For NbN (NiAs type), the strain along [1-100] under uniaxial stress giving a uniaxial stress of 7.99 GPa within 0.80 GPa is sought by calculation (LDA, VASP 6.6.1). Settings that can be run are limited to -1.5, -0.75, +0.75 and +1.5 %.

Starting at -0.75 %, the result is -3.94 GPa.

Current value: too low. Since more stretching needs more tensile stress, the next setting is +1.5 %. Result: 7.54 GPa.

That meets the target 7.99 GPa within tolerance. Search stopped after two runs.